The search looked for a density of 9.50 g/cm³, within 0.50 g/cm³, among 13 crystals of space group Pm-3m. Each candidate was calculated in turn in the unnamed plane-wave code at the PBEsol level.

Below, the already known mean atomic mass is listed for every candidate.

```json
[
  {"candidate": "CaB6", "mean atomic mass (u)": 15},
  {"candidate": "Ir3BBr", "mean atomic mass (u)": 133},
  {"candidate": "SrB6", "mean atomic mass (u)": 22},
  {"candidate": "Ga", "mean atomic mass (u)": 70},
  {"candidate": "Zr", "mean atomic mass (u)": 91},
  {"candidate": "Ta4C3", "mean atomic mass (u)": 109},
  {"candidate": "Ag", "mean atomic mass (u)": 108},
  {"candidate": "BaB6", "mean atomic mass (u)": 29},
  {"candidate": "Ca3SbN", "mean atomic mass (u)": 51},
  {"candidate": "Cl", "mean atomic mass (u)": 35},
  {"candidate": "Mg", "mean atomic mass (u)": 24},
  {"candidate": "S", "mean atomic mass (u)": 32},
  {"candidate": "Cr", "mean atomic mass (u)": 52}
]
```

The search was guided by a trend seen earlier for crystals of space group Pm-3m: where the mean atomic mass was higher, the density was mostly higher as well.

The search began with Ca3SbN, which gave 3.84 g/cm³. The result was too low, so a crystal with a higher mean atomic mass was taken next: Ag, whose mean atomic mass is 108 u. It gave 9.26 g/cm³. As this crystal met the target of 9.50 g/cm³, it was taken as the result of the search.